The task is to find, among 13 films that contain magnesium, a crystal with a band gap of 3.2 eV. The tolerance is 0.1 eV. The calculations use PBE in Quantum ESPRESSO, one candidate at a time. Earlier calculations give the mean nearest-neighbour distance of each candidate. The table lists them.

\begin{tabular}{lrrr}
\hline
candidate & crystal structure & film & mean nearest-neighbour distance (Å) \\
\hline
Mg3Au(0001) & P6\_3/mmc & 12.9 Å & 2.771 \\
CsMgCl3(11-20) & P6\_3/mmc & 14.9 Å & 2.713 \\
Mg2ZnCdO4(11-20) & R3m & 7.8 Å & 1.982 \\
MgSnBi2(11-20) & R3m & 7.3 Å & 2.915 \\
LiMg2(0001) & P6\_3/mmc & 15.1 Å & 3.093 \\
MgZnCdTe3(11-20) & P3m1 & 9.1 Å & 2.714 \\
LiMgHgPd(110) & F-43m & 9.2 Å & 2.767 \\
MgPbO2(100) & P4/nmm & 6.4 Å & 2.071 \\
MgCd4Te5(100) & Imm2 & 7.0 Å & 2.808 \\
MgSiO3(0001) & R-3 & 4.6 Å & 1.819 \\
Mg2ZnO3(001) & Immm & 4.5 Å & 2.098 \\
MgSnO3(0001) & R-3 & 14.3 Å & 2.029 \\
MgZnCdO3(11-20) & P3m1 & 6.3 Å & 1.988 \\
\hline
\end{tabular}

Among films that contain magnesium, a larger mean nearest-neighbour distance mostly goes with a smaller band gap. Earlier results show this. We use it to choose the next candidate.

The first crystal tried is LiMg2(0001). The result is 0.0 eV. This is below the target. A smaller mean nearest-neighbour distance should help. Mg2ZnO3(001) has a mean nearest-neighbour distance of 2.098 Å, and its result is 0.4 eV. The value is too low. We therefore choose a crystal with a smaller mean nearest-neighbour distance. That crystal is MgSiO3(0001), with 1.819 Å. It gives 3.2 eV. This crystal meets the target within the tolerance. No further candidates are needed.